Among 9 crystals of space group P3m1, a crystal with a lattice parameter a of 4.4212 Å within 0.0400 Å is sought. The lattice parameter a is calculated for one candidate at a time, with PBE+D3 in VASP 6.6.1.

The mean atomic mass is already known for each candidate and is listed below.

```
candidate   mean atomic mass (u)
Cd2TeSe                   107.85
Ga3InSe4                   79.98
Be3Cd3Se5S                 65.93
GaCuO2                     41.32
Ga2SbN                     68.80
Ga2PN                      46.11
Ga2AsN                     57.09
Ga4TeSe2S                  74.56
MgZnTe2                    86.22
```

Among crystals of space group P3m1, a higher mean atomic mass has mostly gone with a larger lattice parameter a in earlier results. The choice of candidate is guided by this. The first candidate is Ga3InSe4, with a calculated lattice parameter a of 3.8588 Å. A higher mean atomic mass is sought because the last value is too low. The candidate Cd2TeSe (107.85 u) is taken and gives 4.4699 Å. A lower mean atomic mass is sought because the last value is too high. The candidate MgZnTe2 (86.22 u) is taken and gives 4.4117 Å. The target of 4.4212 Å is met, so this is the crystal that was looked for.